A search over strain along [100] under uniaxial stress for a chosen band gap of ZrHfBr4Cl4 (P2)

This search concerned the strain along [100] under uniaxial stress needed for ZrHfBr4Cl4 (P2) to reach a band gap of 2.911 eV, within 0.004 eV. The band gap was calculated with PBE+D3(BJ), using VASP. Runs could be performed only at -1.5, 0, +1.5 and +3 %.

The first value obtained, at -1.5 %, was 2.924 eV.

At the outermost setting the value was too high. This left the settings on one side only, and of these 0 % was taken next. It gave 2.904 eV. No setting met the tolerance. The neighbouring settings -1.5 % and 0 % bracketed the target of 2.911 eV, and the nearer result came from 0 %, at 2.904 eV. Linear interpolation between them placed the target at about -0.5 %.